This search addresses the share of Be replaced by Ga at which TiBe (CsCl type) attains a volume per atom of 15.60 Å³ (tolerance 0.20 Å³), using VASP at the r2SCAN level. Only the settings 0, 33.3, 66.7 and 100 % were accessible to the calculations.

At 33.3 %, a value of 13.68 Å³ is obtained. A value below the target is obtained, so a second point is required to establish the trend. At 0 %, 12.57 Å³ results. A straight line through the last two runs reaches the target at about 91 %. The nearest available setting, 100 %, gives 15.65 Å³. The target of 15.60 Å³ is thus met within the tolerance, and no further runs were required.